## Control of the lattice parameter a of YAlIn2N4 (I4/mmm) by way of the pressure

This search looks for the pressure at which the lattice parameter a of YAlIn2N4 (I4/mmm) equals 4.653 Å, with a tolerance of 0.004 Å. The calculations are done with PBE in the unnamed plane-wave code. Only the settings 0, 2, 4 and 8 GPa can be computed.

Starting at 0 GPa, the calculation returns 4.732 Å. So far the result is too high. It is known that pressure usually shortens the lattice parameters. The search therefore moves to 2 GPa, which gives 4.709 Å. By a linear estimate from the two most recent runs, the target lies at about 6.9 GPa. At 8 GPa, the nearest available setting, the result is 4.650 Å. This meets the tolerance. The search is complete.

For reference, the runs are tabulated below in the sequence in which they were carried out.

```
pressure (GPa)  a (Å)
0               4.732
2               4.709
8               4.650
```